At what biaxial strain in the (100) plane does the density of Al2InN3 (Cm) reach 4.86 g/cm³, to within 0.01 g/cm³? We answer this with calculations using PBE in VASP. Only the settings -1.6, -0.8, 0, +0.8 and +1.6 % can be computed. Intermediate values are not available.

The first run, at 0 %, gives 4.76 g/cm³.

It is known that stretching a crystal usually lowers its density. With the present result too low, that points us towards -1.6 %, and the calculation there gives 4.85 g/cm³.

This meets the target of 4.86 g/cm³ within the tolerance, and the search ends after two runs.